## Picking one of the crystals of space group Fm-3m by its longitudinal speed of sound

Using r2SCAN in the unnamed code, I went through 13 crystals of space group Fm-3m one at a time to find one with a longitudinal speed of sound of 2.34 km/s, allowing 0.20 km/s. The mean atomic mass of each candidate was already known and is listed below.

| candidate | mean atomic mass (u) |
|---|---|
| Rb2SeBr6 | 81 |
| SrNb2PbO6 | 58 |
| Cs2SeBr6 | 92 |
| Ti6AlSnC2 | 46 |
| Ba2AlRuO6 | 50 |
| CoPt7 | 178 |
| MnFePd6 | 94 |
| Sr2HfGeO6 | 52 |
| Ba2NbRuO6 | 56 |
| Cs2NaMoF6 | 50 |
| Ca2AlRuO6 | 30 |
| BaLaZr2O6 | 55 |
| KLaHf2O6 | 63 |

Among crystals of space group Fm-3m, earlier results showed mean atomic mass and longitudinal speed of sound mostly moving in opposite directions: a higher mean atomic mass usually meant a lower longitudinal speed of sound. This guided the choice.

The search began with BaLaZr2O6, for which I got 6.23 km/s. The result was above the target, so the next candidate needed a higher mean atomic mass. I chose Cs2SeBr6 (92 u), which gave 2.21 km/s. That matched the target of 2.34 km/s within the tolerance, which made this crystal the answer.